For SrTiO3 (cubic perovskite), the minimum direct gap depends on the biaxial strain in the (111) plane. The aim is a minimum direct gap of 2.29 eV, within 0.01 eV. We calculate it with RPBE in GPAW. The crystal structures had been relaxed beforehand with r2SCAN. The choice of setting is limited. A run can be made at -4.5, -3, -1.5 and 0 % only.

We begin at -4.5 %. The result is 2.03 eV. The value from the first run is too low. That run used the outermost setting, so nothing lies further in that direction. We therefore turn to -1.5 %, and obtain 2.23 eV.

A straight line through the last two runs reaches the target at about -0.6 %. The nearest available setting is 0 %. It gives 2.29 eV. The result is close enough to 2.29 eV. The search is complete after three runs.